Finding the biaxial strain in the (001) plane at which NaHO (Cmcm) reaches a target density

Calculations with PBEsol in GPAW determine at which biaxial strain in the (001) plane the density of NaHO (Cmcm) reaches 2.073 g/cm³ within 0.008 g/cm³. Computations were restricted to 0, +1.5, +3 and +4.5 %.

The calculation at +4.5 % comes first and gives 1.972 g/cm³.

Because stretching a crystal usually lowers its density, a value that is too low calls for +3 %. This gives 2.022 g/cm³.

A linear estimate from the last two runs puts the target at about +1.5 %. The nearest setting available is +1.5 %, which gives 2.073 g/cm³.

The target of 2.073 g/cm³ is thus met within tolerance, after three runs.